# Searching crystals that contain fluorine for a target minimum direct gap

Which of 12 crystals that contain fluorine has a minimum direct gap of 2.189 eV, within 0.300 eV? We calculate minimum direct gap for one candidate at a time, at the B3LYP level with VASP. Prior to these calculations, the geometries were relaxed using r2SCAN. The mean atomic mass of each candidate is already known and listed below.

| candidate | structure | mean atomic mass (u) |
|---|---|---|
| Ag5Br4F | I4/mmm | 87.80 |
| Rb2KAsF6 | Fm-3m | 39.89 |
| CaCdPF | P4/nmm | 50.62 |
| KInF4 | I-4m2 | 38.32 |
| KAlF4 | I-4m2 | 23.68 |
| LiMnF3 | R-3 | 23.77 |
| TiSnF6 | Fm-3m | 35.07 |
| RbO3F | R3m | 30.49 |
| KGaF4 | I-4m2 | 30.80 |
| Ag5Cl4F | I4/mmm | 70.01 |
| Rb2KAlF6 | Fm-3m | 35.10 |
| Ag5I4F | I4/mmm | 106.59 |

Within crystals that contain fluorine, previous results link a higher mean atomic mass mostly to a smaller minimum direct gap. The next candidate is chosen with this in mind. The first candidate, Ag5Cl4F, gives a minimum direct gap of 2.968 eV. Next is Ag5Br4F, whose mean atomic mass of 87.80 u is higher. Its result is 2.656 eV. A higher mean atomic mass is needed, and Ag5I4F (106.59 u) is calculated next, returning 2.272 eV. Since this agrees with the target of 2.189 eV, the search ends with this crystal.